Finding the right biaxial strain in the (0001) plane for a chosen mean nearest-neighbour distance in WMo3Se4S4 (P3m1)

The aim is to find the biaxial strain in the (0001) plane that gives WMo3Se4S4 (P3m1) a mean nearest-neighbour distance of 2.447 Å, within 0.002 Å. This is worked out with a series of calculations using PET-OMat-S+D3(BJ) in UPET 0.3.1. The choice is limited to the settings that can actually be calculated, namely -2.4, -1.2, 0, +1.2 and +2.4 %.

At 0 %, the first calculation comes out at 2.454 Å. With the current value too high, we can use a simple physical fact. Stretching a crystal usually moves its atoms apart. Following this, the search moves to -2.4 % and obtains 2.440 Å.

On a straight line through the last two points, the target sits at about -1.2 %. The closest setting available is -1.2 %, with a result of 2.447 Å. With this result inside the tolerance, the search is complete after three runs.